The task is to find the pressure that brings the minimum direct gap of AlIn4P5 (Imm2) to 1.004 eV, within 0.030 eV. Calculations with PBE in VASP 6.6.1 answer it. We restrict the search to 0, 2, 4, 6 and 8 GPa, since the setup allows runs at these settings only.

Our first run uses 0 GPa and returns 0.836 eV. At the outermost setting the first run gives a value that is too low. The remaining candidates all lie on one side, and the next run, with 4 GPa, gives 1.147 eV.

A straight line through the last two runs reaches the target at about 2.2 GPa. The nearest available setting is 2 GPa, and it gives 1.002 eV. The value is close enough to 1.004 eV, so no further runs follow.